For Ta3N5 (Cmcm), the aim is a density of 9.925 g/cm³, within 0.008 g/cm³. The strain along [100] under uniaxial stress is varied, and each setting is calculated with PBEsol in VASP. The accessible settings are limited to -3, -1.5, 0, +1.5 and +3 %.

A first run at 0 % gives 10.009 g/cm³. So far the value is too high. The relevant fact is that stretching a crystal usually lowers its density. Accordingly, +1.5 % is tried next. Its result is 9.967 g/cm³.

Drawing a straight line through the two latest points places the target near +3.0 %. The run is made at +3 %, the nearest available setting, and gives 9.923 g/cm³. This lies within the tolerance of the target, and the search ends.